Lattice parameter b of Sb4P3I3 (Pm) as a function of pressure

For Sb4P3I3 (Pm), we searched for the pressure at which the lattice parameter b equals 3.934 Å to within 0.004 Å, using WC as implemented in SIESTA 5.4.2. Only the settings 0, 1, 2, 3 and 4 GPa are accessible in these calculations.

A first run at 0 GPa gives 3.964 Å. At this point the value is too high. It is known that pressure usually shortens the lattice parameters. Following this, we chose 2 GPa, which gives 3.913 Å. A straight line through the last two runs reaches the target at about 1.2 GPa. The nearest available setting is 1 GPa, which gives 3.935 Å. This value is close enough to the target of 3.934 Å, and no further runs are needed.